Finding a wanted formation energy among crystals of space group I4/mmm that contain germanium

This section searches 10 crystals of space group I4/mmm that contain germanium for a crystal with a formation energy of −0.2498 eV/atom, allowing a deviation of 0.0200 eV/atom. Calculations with PBEsol in the unnamed code are carried out for one candidate after another.

The following table summarizes the volume per atom of the candidates, as obtained in earlier calculations.

\begin{tabular}{lr}
\hline
candidate & volume per atom (Å³) \\
\hline
Pd2Si2Ge & 16.02 \\
Ge2SnO3 & 17.00 \\
SrGe4 & 22.23 \\
ThPd2Ge2 & 18.47 \\
MoGe2 & 14.83 \\
Pt2Si2Ge & 16.18 \\
Ni2Si2Ge & 13.72 \\
HfTaGe & 17.89 \\
ThNi2Ge2 & 16.41 \\
TiTaGe & 16.67 \\
\hline
\end{tabular}

For crystals of space group I4/mmm that contain germanium, earlier results show a general trend: where the volume per atom is larger, the formation energy is mostly lower. This trend guides the choice.

The search begins with HfTaGe, and the calculation gives −0.6211 eV/atom.

Because the last result is too low, the search moves to a crystal with a smaller volume per atom, namely MoGe2 (14.83 Å³). The result is −0.2433 eV/atom.

This is close enough to the target of −0.2498 eV/atom, and the search among the crystals ends here.